## Search for the pressure that gives PbTe (rock salt) the wanted volume per atom

At which pressure does the volume per atom of PbTe (rock salt) reach 31.7 Å³, within 0.1 Å³? This was determined with LDA calculations in CP2K 2026.2. At 0, 0.5, 1, 1.5 and 2 GPa, and at no other setting, runs could be performed.

The search begins at 1 GPa, where the result is 31.4 Å³.

Because pressure lowers the volume per atom, a result that is too low points to 0.5 GPa as the next setting. That run gives 31.7 Å³.

Since this is within the tolerance, no further runs are needed, and the search is complete after two runs.